## Setting the mean nearest-neighbour distance of Zr4AlN3 (P6_3/mmc) through the pressure

The task is set for Zr4AlN3 (P6_3/mmc). At which pressure does its mean nearest-neighbour distance come to 2.3279 Å, within 0.0020 Å? Calculations with LDA in SIESTA 5.4.2 are used to answer this. The runs are limited to 0, 2.5, 5, 7.5 and 10 GPa.

First, 0 GPa is tried. It gives 2.3353 Å.

The present value is too high. The side to search is set by a known relation: pressure usually brings the atoms closer together. Accordingly 5 GPa is used. It yields 2.3181 Å.

From a linear estimate, the target is expected near 2.2 GPa. So 2.5 GPa is used, as the closest setting. The result is 2.3265 Å.

The target of 2.3279 Å is therefore reached within the tolerance. The search stops here.